The task is to find the strain along [1-100] under uniaxial stress that brings the density of MoSeS (P6_3mc) to 6.19 g/cm³, within 0.01 g/cm³. Each run uses PET-OMat-S+D3(BJ) in UPET 0.3.1. Only the settings -0.8, 0, +0.8 and +1.6 % are available for this search.

The search begins at -0.8 %, which yields 6.22 g/cm³. So far the result is too high, and stretching a crystal usually lowers its density. The next run therefore uses +0.8 % and yields 6.16 g/cm³. The last two runs, joined by a straight line, point to about 0.00 %. The search takes 0 %, the nearest available, and obtains 6.19 g/cm³. With this result inside the tolerance, the search concludes after three runs.

All runs appear below in the sequence in which they were carried out.

```
strain (%)	density (g/cm³)
-0.8	6.22
0.8	6.16
0	6.19
```